Calculations with MACE-MPA-0 in MACE 0.3.16 seek the pressure at which the lattice parameter c of NaLaTi2O6 (Pmm2) equals 3.8456 Å, within 0.0040 Å. Calculations are available only at 0, 2.5, 5, 7.5 and 10 GPa.

A first calculation at 2.5 GPa yields 3.8784 Å. The result so far was too high. Since pressure usually shortens the lattice parameters, the next run used 5 GPa. It gave 3.8622 Å. A linear estimate from the last two runs puts the target near 7.6 GPa. The closest setting is 7.5 GPa, which gives 3.8469 Å. The result lies within the tolerance. No further runs were needed.